We want the biaxial strain in the (001) plane at which HfCoNiSi2 (I-4m2) has a volume per atom of 12.818 Å³, to within 0.020 Å³. The runs below use r2SCAN in VASP. Keep in mind that the calculations are available at -2.4, -1.6, -0.8 and 0 % and at no other settings.

Run 1 is at 0 % and yields 13.158 Å³. The current value is too high, and stretching a crystal usually gives it more volume. This points to -0.8 % as the next setting. The run gives 13.046 Å³. Fitting a straight line to the last two runs gives about -2.43 %. The nearest available setting, -2.4 %, yields 12.817 Å³. That result is close enough to the target, and the search ends.

Below is the complete list of runs, kept in the order in which they were done.

| strain (%) | volume per atom (Å³) |
|---|---|
| 0 | 13.158 |
| -0.8 | 13.046 |
| -2.4 | 12.817 |